At which biaxial strain in the (10-10) plane does the mean nearest-neighbour distance of TaVN2 (P-6m2) come to 2.138 Å, within 0.002 Å? The question is addressed by calculations with PET-MAD-S 1.6, carried out in UPET 0.3.1. Runs can be carried out at -2.4, -1.2, 0, +1.2 and +2.4 %, and at no other settings.

The first run, at 0 %, gives 2.133 Å. As the result is too low and stretching a crystal usually moves its atoms apart, the search moves to +2.4 %. That run gives 2.144 Å. Drawing a straight line through the two most recent results puts the target near +1.1 %. The closest setting that can be used, +1.2 %, yields 2.139 Å. Since the target of 2.138 Å is met within the tolerance, the search stops here.